We searched 13 crystals of space group F-43m for one with a maximum zone-centre phonon frequency without LO shift of 774.92 cm⁻¹, to within 30.00 cm⁻¹. Candidates were calculated one after the other with MACE-MPA-0 in MACE 0.3.16.

From earlier calculations, the mean nearest-neighbour distance of each candidate is known. We list these values here.

| candidate | mean nearest-neighbour distance (Å) |
|---|---|
| BaMgZrTiO6 | 2.16 |
| BaSrZrTiO6 | 2.18 |
| InCoAgAu | 2.80 |
| TiCO4 | 1.45 |
| Cu2AgSn | 2.77 |
| MgTi4ZnS8 | 2.38 |
| MgZn4O8 | 2.03 |
| CaNbFePbO6 | 2.17 |
| CoCuIr4O8 | 2.04 |
| BaCaZrTiO6 | 2.17 |
| InNiAgAu | 2.80 |
| MnFeNi2 | 2.46 |
| InCu2Ag | 2.75 |

Among crystals of space group F-43m, a larger mean nearest-neighbour distance mostly goes with a lower maximum zone-centre phonon frequency without LO shift, according to earlier results. This guides which candidate to try next.

1. A first calculation for BaMgZrTiO6 gives 807.00 cm⁻¹.
2. Since the result is too high, we moved to a larger mean nearest-neighbour distance and calculated BaSrZrTiO6 (2.18 Å), obtaining 773.05 cm⁻¹.

That matches the target of 774.92 cm⁻¹, so this is the crystal sought, found after two runs.